MACE-MPA-0 calculations in MACE locate the biaxial strain in the (0001) plane that gives SiC (R3m) a volume per atom of 10.3 Å³, within 0.1 Å³. We can run calculations only at -2.4, -1.2, 0, +1.2 and +2.4 %.

At 0 %, the first run yields 10.6 Å³. The current result is too high, and stretching a crystal usually gives it more volume. The search therefore tries -2.4 % next and obtains 10.1 Å³. A linear estimate from the last two results points to roughly -1.4 %, so the next run goes to -1.2 %, the closest available setting, and returns 10.3 Å³. This is close enough to 10.3 Å³ to meet the tolerance, so no further runs follow.